# A target minimum direct gap among crystals that contain bismuth

Calculations with WC in FLEUR MaX-R8.1 are made one candidate at a time, to find which of 15 crystals that contain bismuth has a minimum direct gap of 2.431 eV, within 0.090 eV. Structural relaxation was done beforehand, with PBEsol.

Known values of mean atomic mass for all candidates are collected below.

```
candidate           mean atomic mass (u)
Cs3Bi (Fm-3m)                      151.9
GaIn2BiO6 (R3)                      60.4
KMgBi (P4/nmm)                      90.8
B2BiAs (P-4m2)                      76.4
LuBi2IO4 (P4/mmm)                   98.0
Ga2InBiO6 (P-3m1)                   55.9
Ba2YBiO6 (Fm-3m)                    66.9
TlBiS2 (R-3m)                      119.4
K3Bi (Fm-3m)                        81.6
YBi2ClO4 (P4/mmm)                   75.8
CaMg2Bi2 (P-3m1)                   101.3
KSn2BiO6 (P4/mmm)                   58.1
Cs2CuBiF6 (Fm-3m)                   65.2
LuBi2BrO4 (P4/mmm)                  92.1
Ba2TaBiO6 (C2/m)                    76.1
```

For crystals that contain bismuth, earlier calculations suggest that the minimum direct gap is mostly smaller when the mean atomic mass is higher. The choice of candidates follows that trend.

To begin, KSn2BiO6 is calculated. Its minimum direct gap is 2.527 eV. Since the value is above the target, GaIn2BiO6 follows, its mean atomic mass of 60.4 u being higher. It returns 2.387 eV. This is the crystal the search was looking for, found after two runs.